Calculations with PET-MAD-S 1.6 in UPET were used to determine the pressure at which ZnSe2C2 (Pc) attains a lattice parameter b of 4.4284 Å, within 0.0030 Å. Within this study, runs can be made at 0, 2, 4, 6 and 8 GPa and at no other setting.

Our initial setting of 8 GPa gives 4.3617 Å. At this stage the result was too low. It is known that pressure usually shortens the lattice parameters, so 4 GPa was chosen next, giving 4.3896 Å. At 0 GPa, the setting closest to the linear estimate of -1.6 GPa, the result is 4.4286 Å. This lies within the tolerance, and the search for 4.4284 Å ended after three runs.